The task: find the biaxial strain in the (001) plane that gives CsCaF3 (cubic perovskite) a density of 3.801 g/cm³, within 0.009 g/cm³. We use PBE in CP2K 2026.2. The available runs use 0, +1, +2 and +3 %, and nothing lies in between.

We start at 0 % and obtain 3.912 g/cm³. At this point the value is too high. The next run uses +1 %, because stretching a crystal usually lowers its density, and it gives 3.854 g/cm³.

A straight line through the last two runs reaches the target at about +1.9 %. The nearest available setting is +2 %, and it gives 3.797 g/cm³. This lies within the tolerance, so the search stops after three runs.

The table below lists every run described above, in the order in which we make them.

```
strain (%)  density (g/cm³)
0                     3.912
1                     3.854
2                     3.797
```